## Finding the biaxial strain in the (001) plane at which La3YO6 (Cm) has a desired volume per atom

Calculations with PBEsol in VASP 6.6.1 were used to locate the biaxial strain in the (001) plane at which the volume per atom of La3YO6 (Cm) came to 14.85 Å³, within 0.05 Å³. Only the settings -2, -1, 0, +1 and +2 % were available for the calculations.

The first run, at 0 %, gave 15.28 Å³. The next step followed from the fact that stretching a crystal usually gives it more volume. Given that the value so far was too high, -2 % was evaluated and produced 14.83 Å³. The target was met at -2 %, with 14.83 Å³, after two runs. Exactly 14.85 Å³ would be reached at about -1.91 %, as estimated by interpolation between the runs.